In this part I wanted to find out at which pressure the lattice parameter a of NbBiTe4 (P2_1/m) reaches 6.714 Å, within 0.009 Å. To answer this I ran calculations with rev-vdW-DF2 in CP2K 2026.2. My calculations are limited to the settings 0, 1, 2 and 3 GPa.

I started at 0 GPa and got 6.838 Å.

Because pressure usually shortens the lattice parameters, and my value was too high, I tried 1 GPa next and obtained 6.787 Å.

Using the last two runs for a linear estimate, I expected the target at roughly 2.4 GPa. At 2 GPa, the closest setting I had, the result was 6.739 Å.

That step was in the right direction, though not large enough, so I kept going to 3 GPa. There I got 6.696 Å.

So the search ended here. The settings 2 GPa and 3 GPa are next to each other, and their results bracket 6.714 Å without either being close enough. I report 3 GPa as the closest, with 6.696 Å. Drawing a straight line between the two results, I estimate that the target would be reached at about 2.6 GPa.